# Results of the density of states near the Fermi level search over films that contain hafnium

To find which of 12 films that contain hafnium reaches a density of states near the Fermi level of 0.877 states/eV per atom (within 0.020 states/eV per atom), I calculated candidates one after the other using r2SCAN in the unnamed plane-wave code. Here is the mean nearest-neighbour distance for each candidate, taken from earlier calculations:

```
candidate         crystal structure                     film  mean nearest-neighbour distance (Å)
HfTiSi3Ge(100)                   C2                    4.3 Å                               2.4913
Hf2Si(100)                        –  10 Å, Hf at the surface                               2.6833
Hf3CoPd2Ge3(010)               Amm2                    5.9 Å                               2.5925
HfNb2VC4(11-20)                 R3m                    6.3 Å                               2.0555
HfTiSi4(110)                   F222                    8.4 Å                               2.5133
ZrHfCo4Si4(010)                C2/m                    3.7 Å                               2.2987
ZrHf2TiN4(010)                 C2/m                    6.3 Å                               2.0731
HfTa2NbC4(010)                 C2/m                    6.3 Å                               2.1113
Hf2CuPt(110)                 P4/mmm                    9.4 Å                               2.7064
HfTa3NbC5(100)                    –   9 Å, Hf at the surface                               2.1327
HfN(10-10)                NiAs type                   10.8 Å                               2.2231
HfTi5N6(100)                   C2/m                   19.4 Å                               2.0973
```

Earlier results for films that contain hafnium show that those with a larger mean nearest-neighbour distance mostly have a higher density of states near the Fermi level as well, so I used that to guide the choice.

I started with Hf2Si(100), which gave 0.641 states/eV per atom. To bring the value up, I chose Hf2CuPt(110), with a larger mean nearest-neighbour distance of 2.7064 Å, and it gave 0.866 states/eV per atom. Since this is within the tolerance, this crystal is the answer, found after two runs.